# A search over the biaxial strain in the (0001) plane for a target band gap in In2S3 (R-3m)

The aim is a band gap of 1.31 eV for In2S3 (R-3m), within 0.01 eV, by changing the biaxial strain in the (0001) plane. Each setting was calculated with HSE06@PBE, using GPAW. For the crystal structures, a relaxation with another method, PBE+D3(BJ), was done first. Keep in mind that we can only run the calculations at -1.5, -0.75, 0, +0.75 and +1.5 %, so the answer has to be one of those settings.

At 0 %, the starting point, the result is 1.24 eV. That is too low, and one run alone does not tell which way to go, so the second run is at +0.75 %. It gives 1.20 eV. The last two points, joined by a straight line, hit the target at about −1.31 %. The nearest setting to that is −1.5 %, which comes out at 1.31 eV. That is close enough to 1.31 eV, so no further runs were needed.